**On the choice of biaxial strain in the (0001) plane that gives Al (hcp) a desired in-plane stress**

Calculations with PBE in CP2K are used to determine the biaxial strain in the (0001) plane at which Al (hcp) attains an in-plane stress of −1.3 GPa, to within 0.1 GPa. Runs are possible at no settings other than -1, -0.5, +0.5 and +1 %, so the question can be answered only to within the spacing of this set.

The search opens with a run at +0.5 %, which gives 0.7 GPa. It is known that more stretching needs more tensile stress. With the current value too high, this fixes the side on which the search must continue, and the run with −1 % returned −1.3 GPa. With this value inside the tolerance, the search comes to an end.